## Log: strain normal to the plane of HfTiO4 (C2/m) as a function of biaxial strain in the (001) plane

Question for this entry: at which biaxial strain in the (001) plane does the strain normal to the plane of HfTiO4 (C2/m) come to 1.701 % (within 0.200 %)? I answer it with PET-OMAD-S runs in UPET. My runs have to be done at one of -1.6, -0.8, +0.8 and +1.6 %.

The first run, at -0.8 %, gives 0.808 %. Result is too low. From physics, a crystal that is stretched in a plane usually gets thinner across it. Next I ran -1.6 %, and it gave 1.792 %. That matches 1.701 % within tolerance. Done.